Picking one of the crystals that contain magnesium by its density

Goal: a density of 2.8 g/cm³, within 0.2 g/cm³, among 12 crystals that contain magnesium. Method: PET-OMAD-S in UPET, applied to one candidate after another.

The table gives the known mean atomic mass of each candidate:

```
candidate    structure  mean atomic mass (u)
Mg2SnPBr3       P4/mmm                    63
MgHgTeSe        P4/mmm                   108
MgAgPdSn         F-43m                    89
Mg6Te3Se2S          Pm                    60
Mg2Cd2Te3Se       Fmm2                    92
Mg2Be4PN3           Cm                    16
MgZnGe2Te6          Pm                   100
MgCdSn2PbS5       I4mm                    74
Mg6Bi3Sb            Cm                    89
MgZnO2          Pmn2_1                    30
MgZn2HgS4           Pm                    60
Ba2Mg4SbAs3         Cm                    72
```

We know something from earlier results. In crystals that contain magnesium, the density is mostly higher when the mean atomic mass is higher. The search uses this.

The first candidate is Ba2Mg4SbAs3. Its density comes out as 4.3 g/cm³. Above the target, so we move to a lower mean atomic mass. Mg6Te3Se2S (60 u) yields 3.5 g/cm³. Too high. The next choice is MgZnO2, whose mean atomic mass is lower, at 30 u. Its result is 4.3 g/cm³. MgZnO2 did not behave as the rule of thumb predicts. Its result is further from the target. The mean atomic mass is only part of the picture. We are above the target. We pick a crystal with a lower mean atomic mass. That is Mg2Be4PN3, with 16 u, and it gives 2.8 g/cm³. That crystal meets the target of 2.8 g/cm³. The search ends after four runs.